Adjusting biaxial strain in the (001) plane to reach a chosen volume per atom in TiAlCoPt (Pmmm)

The question was at which biaxial strain in the (001) plane the volume per atom of TiAlCoPt (Pmmm) came to 13.52 Å³, within 0.02 Å³. This was answered by MACE-MPA-0 calculations in MACE. The runs were limited to -2.4, -1.6, -0.8 and 0 %. No other settings were possible.

The first run, at 0 %, gave 13.85 Å³. So far the result was too high. It is known that stretching a crystal usually gives it more volume. On that basis -1.6 % was chosen next. It gave 13.64 Å³.

Fitting a straight line to the last two runs gave about -2.51 %. The closest setting on hand, -2.4 %, was run next and gave 13.53 Å³. This result was close enough to the target of 13.52 Å³, within the tolerance, and the search was finished.